### Search among crystals that contain bismuth for a target maximum zone-centre phonon frequency without LO shift

A search was made among 15 crystals that contain bismuth for a maximum zone-centre phonon frequency without LO shift of 743.30 cm⁻¹, within 20.00 cm⁻¹, with each candidate calculated in turn using r2SCAN in VASP.

Previously calculated values of the volume per atom for the candidates were as follows.

| candidate | volume per atom (Å³) |
|---|---|
| InBi2BrO4 (P4/mmm) | 16.941 |
| SrAl2Bi2 (P6_3/mmc) | 32.179 |
| Cs2RbBiF6 (Fm-3m) | 23.598 |
| CaAuBi (half-Heusler) | 27.551 |
| VFeBi (half-Heusler) | 17.064 |
| AlBiO3 (R3c) | 11.026 |
| KCaBi (P4/nmm) | 40.928 |
| SrAuBi (P6_3/mmc) | 30.050 |
| Bi2SeO2 (I4/mmm) | 18.663 |
| ThBi2 (P4/nmm) | 32.239 |
| CaTlBi (half-Heusler) | 34.929 |
| Ga4BiAs3 (P-43m) | 24.884 |
| KCdBi (P4/nmm) | 33.962 |
| CaBi3 (Cu3Au type) | 30.799 |
| TlBiSe2 (I4/mcm) | 30.665 |

Earlier results for crystals that contain bismuth showed that those with a larger volume per atom mostly had a lower maximum zone-centre phonon frequency without LO shift, and this guided the choice of candidates. The first candidate was KCaBi, whose maximum zone-centre phonon frequency without LO shift came out as 193.77 cm⁻¹. The value lay below the target, so the search moved to a smaller volume per atom. For InBi2BrO4, with 16.941 Å³, the calculation gave 552.61 cm⁻¹. As the value fell short of the target, the next candidate was AlBiO3, whose volume per atom was smaller at 11.026 Å³. The result was 743.36 cm⁻¹. The crystal was therefore the one sought, and the search concluded.